The linear thermal expansion coefficient at 300 K of TiB2 (P6/mmm) is to be brought to 4.6 ×10⁻⁶/K, within 0.1 ×10⁻⁶/K, by adjusting the share of Ti replaced by Ta. Each setting is calculated with PBEsol using VASP 6.6.1. Calculations are available only at the following settings: 0, 33.3, 66.7 and 100 %.

The first setting tried is 66.7 %, and the value there is 5.1 ×10⁻⁶/K. The value is too high. As a single run gives no direction, a second is made at 33.3 %, giving 4.8 ×10⁻⁶/K. A linear estimate from the last two runs puts the target at about 11 %. The closest setting available is 0 %, and it gives 4.6 ×10⁻⁶/K. That is close enough to 4.6 ×10⁻⁶/K, and no further runs are made. In total three runs were needed.